Among 9 crystals that contain strontium, we looked for a crystal with an effective hole mass of 0.37 mₑ, within 0.03 mₑ. Each candidate was calculated separately with r2SCAN+rVV10 in VASP. Before the search began, we collected the band gap of each candidate from earlier calculations, as shown in the table.

\begin{tabular}{lrr}
\hline
candidate & structure & band gap (eV) \\
\hline
SrSnBr4 & P4/nmm & 2.85 \\
Sr3PbO4 & I4mm & 2.59 \\
SrMgSe2 & P4/mmm & 1.54 \\
SrHfO3 & P4/mbm & 4.27 \\
SrPbO2 & Pmc2\_1 & 1.68 \\
SrSnO3 & P6\_3mc & 3.01 \\
SrSnS3 & P6\_3mc & 0.44 \\
SrMgS2 & P4/mmm & 2.25 \\
SrMgO2 & P4/mmm & 2.53 \\
\hline
\end{tabular}

The choice of the next candidate followed earlier results for crystals that contain strontium, in which a larger band gap was mostly accompanied by a larger effective hole mass.

The calculation for the first candidate, SrHfO3, gave 1.22 mₑ.

With the result too high, we chose SrMgO2, whose band gap of 2.53 eV was smaller. Its calculation gave 1.05 mₑ.

That was too high, so a crystal with a smaller band gap came next: SrMgSe2, whose band gap was 1.54 eV. It gave 0.37 mₑ.

This crystal met the requirement, and no further candidates were checked.